Screening sheets that contain sulfur for a target electron affinity

We are given 11 sheets that contain sulfur and wish to find one whose electron affinity lies within 0.060 eV of 5.169 eV. The electron affinity is computed for a single candidate at a time, with HSE06 in VASP. The crystal structures had been relaxed beforehand with PBE+D3(BJ). The table below gives the band gap of each candidate, taken from earlier calculations.

| candidate | form | band gap (eV) |
|---|---|---|
| WMo3S8 | single layer | 2.40 |
| ZrS2 | 3 layers | 1.77 |
| MoS2 | 3 layers | 1.59 |
| Al2Cu2Bi2S3Cl8 | 2 layers | 2.26 |
| ZrSnS4 | 3 layers | 0.96 |
| WS2 | single layer | 2.43 |
| GaS | single layer | 3.36 |
| HfPtS4 | single layer | 1.59 |
| W3MoS8 | single layer | 2.46 |
| Sn2Se3S | 2 layers | 1.35 |
| Hf3SeS5 | 2 layers | 1.78 |

We are guided by earlier results for sheets that contain sulfur: within this group, a larger band gap mostly goes with a smaller electron affinity. Starting with MoS2, the calculation gives 4.114 eV. To bring the value up, we move to ZrSnS4, whose band gap of 0.96 eV is smaller. Its result is 6.213 eV. Drawing a straight line through the two most recent results, we expect the target near a band gap of 1.27 eV. The closest remaining candidate is Sn2Se3S, at 1.35 eV, which yields 5.186 eV. With this result we have found the crystal sought, and the search ends.